We want to find the biaxial strain in the (001) plane at which BaSi2 (P4_332) has a maximum zone-centre phonon frequency without LO shift of 365.82 cm⁻¹, give or take 1.00 cm⁻¹. To find it, we run r2SCAN in VASP. We can only run the calculation at a fixed set of settings, namely -1.5, -0.75, 0, +0.75 and +1.5 %.

At 0 %, the first calculation comes out at 351.15 cm⁻¹.
The result is too low. To find out which direction helps, we make a second run at +0.75 %, which comes out at 347.78 cm⁻¹.
That step went the wrong way, so we go to the other side, to -0.75 %. It gives 358.61 cm⁻¹.
A linear estimate from the last two points puts the target near -1.75 %. So we go to -1.5 %, the closest available setting, and get 366.15 cm⁻¹.
That is within the tolerance, so the search ends here, after four runs.